Calculations with LDA in GPAW are used to search 17 crystals that contain tantalum. The target is a density of states near the Fermi level of 0.40 states/eV per atom, with a tolerance of 0.02 states/eV per atom. One candidate is calculated at a time. The geometries were not relaxed with the same method. They had been relaxed with rev-vdW-DF2 in advance.

The mean atomic mass requires no new calculation. The table shows it for every candidate.

| candidate | structure | mean atomic mass (u) |
|---|---|---|
| TaPtSe4 | P2/m | 115.3 |
| TaWSe2S2 | P-6m2 | 97.8 |
| TaGeSnC | P3m1 | 96.1 |
| TaMoS4 | P-6m2 | 67.5 |
| TaWSe3S | P3m1 | 105.6 |
| TaMoTeSe3 | P3m1 | 106.9 |
| TaMoS4 | Pm | 67.5 |
| TaPtTe4 | P2/m | 147.7 |
| HfTaSe4 | P2/m | 112.6 |
| TaWSe4 | P-6m2 | 113.4 |
| ZrTaTeSe3 | P3m1 | 106.1 |
| TaReTe4 | P-6m2 | 146.3 |
| TaMoSnSe6 | P3m1 | 96.6 |
| Ta2Si3GeC4 | P3m1 | 56.7 |
| TaSnTe3Se | P3m1 | 126.9 |
| TaInPI | P3m1 | 113.4 |
| TiTaTe3Se | P3m1 | 115.1 |

We draw on earlier results for crystals that contain tantalum. In these, a higher mean atomic mass usually comes with a higher density of states near the Fermi level. The search is guided accordingly.

A first calculation, for TaPtTe4, gives a density of states near the Fermi level of 0.64 states/eV per atom. The value is too high. A lower mean atomic mass is called for, so TaWSe3S comes next (105.6 u). The result is 0.45 states/eV per atom. A straight line through the last two results puts the target at a mean atomic mass of about 94.5 u. Of the remaining candidates, TaGeSnC comes nearest, at 96.1 u. It gives 0.51 states/eV per atom. The rule of thumb fails for TaGeSnC. Its result lies further from the target. So the mean atomic mass is only a partial guide, and the search continues. A lower mean atomic mass is called for, as the last value was too high. For TaMoS4 (P-6m2), with a mean atomic mass of 67.5 u, the calculation gives 0.39 states/eV per atom. With this result the target is met. The search ends here.